**Matching a required minimum direct gap within a set of crystals of space group P3m1**

Among 13 crystals of space group P3m1, one with a minimum direct gap of 1.611 eV (within 0.070 eV) is sought. Candidates are calculated one after the other with SCAN in GPAW. Structural relaxation was done separately with PBE, and the relaxed structures were used as input. Values of mean atomic mass are known in advance for all candidates and are shown below.

\begin{tabular}{lr}
\hline
candidate & mean atomic mass (u) \\
\hline
MgCd3Te2Se2 & 96.83 \\
CaZn2HgS4 & 62.46 \\
AlIn5P6 & 65.58 \\
AlGaInN3 & 42.26 \\
AlGaInAs3 & 72.72 \\
AlGa2AsP2 & 50.55 \\
LuScO3 & 53.58 \\
Zn3HgSeS3 & 71.49 \\
Al3As2P & 43.63 \\
BeCdTeSe & 82.00 \\
MgCdSeS & 61.94 \\
Cd3SnSe2S2 & 84.75 \\
ScInN2 & 46.95 \\
\hline
\end{tabular}

For crystals of space group P3m1, earlier results show that a higher mean atomic mass mostly goes with a smaller minimum direct gap. This was used to guide the choice.

The first candidate is AlGa2AsP2, for which a minimum direct gap of 1.465 eV is obtained. To bring the result up, ScInN2 was tried, having a lower mean atomic mass of 46.95 u. It gives 1.641 eV. The search therefore stops here, since this is the crystal that was sought.